Goal: the pressure that brings the volume per atom of AlSb (zinc blende) to 28.82 Å³, within 0.05 Å³. Each run is a calculation with rSCAN in GPAW. The setup allows runs at 0, 0.5, 1 and 2 GPa, with no settings in between or beyond these.

I start at 0.5 GPa, which gives 29.09 Å³. The value so far is too high. Since pressure lowers the volume per atom, the next run moves to 1 GPa, which gives 28.85 Å³. With this result inside the tolerance, the search is complete after two runs.